Among 11 crystals that contain sodium, I looked for one with a longitudinal speed of sound of 3.0 km/s (within 0.1 km/s), calculating candidates one by one with PET-OMat-S in UPET.

The mean atomic mass is already known for all candidates:

```
candidate            mean atomic mass (u)
Cs2NaInF6 (Fm-3m)                    51.8
Na3BSeS2 (C2/c)                      31.8
Na2PdAs2 (Cmcm)                      60.4
NaLi2LaBi2 (P-3m1)                   99.0
Na2AlGaS4 (I-4)                      33.9
NaLi3Ge8N12 (Cm)                     33.0
K5NaMnCl8 (Immm)                     37.1
Na7LiSe4 (P-43m)                     40.3
K2Na2PCl (Pmn2_1)                    31.8
NaLiIn2Se4 (C222_1)                  71.9
Na7Ag2P3 (C2/m)                      39.1
```

Among crystals that contain sodium, a higher mean atomic mass has generally gone together with a lower longitudinal speed of sound in earlier results. The selection here is guided accordingly.

1. The calculation for Na7LiSe4, the first candidate, gives 4.0 km/s.
2. That is too high, so the next candidate should have a higher mean atomic mass: Na2PdAs2, at 60.4 u. It gave 3.0 km/s.

The result agrees with 3.0 km/s, which identifies this crystal as the one sought.